My question here is simple: what pressure brings the density of Ti4O5 (I4/m) to 4.90 g/cm³, give or take 0.01 g/cm³? To find out, I ran PBE calculations in VASP 6.6.1. The settings available to me were limited to 0, 3, 6 and 12 GPa.

I began with 12 GPa, which gives 5.17 g/cm³.

So far the value was too high. It is well established that pressure raises the density, so the next setting to try was 3 GPa, and it gave 4.97 g/cm³.

The linear estimate from the last two runs is about -0.1 GPa. The nearest setting I can use is 0 GPa, which gives 4.90 g/cm³.

That is close enough to the target of 4.90 g/cm³, so the search ends after three runs.